Question: which of 11 crystals that contain titanium has a formation energy of -1.9028 eV/atom, within 0.1000 eV/atom? Formation energy was calculated one candidate at a time with PBE in CP2K.

The table lists the mean nearest-neighbour distance for each candidate, from previous calculations.

| candidate | structure | mean nearest-neighbour distance (Å) |
|---|---|---|
| Ti2CoNi3Si6 | Amm2 | 2.3606 |
| TiGaO3 | cubic perovskite | 2.0976 |
| Ba2HfTiO6 | Fm-3m | 2.2031 |
| TiTaW2Si4 | Pmm2 | 2.5755 |
| ZrTiPdSi3 | Amm2 | 2.6277 |
| Ti2Zn | I4/mmm | 2.7819 |
| Ti2TaVMo2 | Imm2 | 2.7162 |
| BaSrZrTiO6 | F-43m | 2.1868 |
| Ti2Nb3C2N3 | Amm2 | 2.2132 |
| TiAl2Co3 | P-3m1 | 2.4907 |
| Ba2HfTiSe6 | Fm-3m | 2.7798 |

Previous results for crystals that contain titanium say that a larger mean nearest-neighbour distance mostly means a higher formation energy, at least within this group. The search relies on that.

I started with Ti2TaVMo2. Result: 0.1110 eV/atom. Since the value is too high, a smaller mean nearest-neighbour distance is needed. Ti2Nb3C2N3, with 2.2132 Å, gives -0.8482 eV/atom. Too high, so next a crystal with a smaller mean nearest-neighbour distance: TiGaO3 (2.0976 Å), which gives -1.8937 eV/atom. That is close enough to -1.9028 eV/atom to be within the tolerance, so this crystal is the one sought.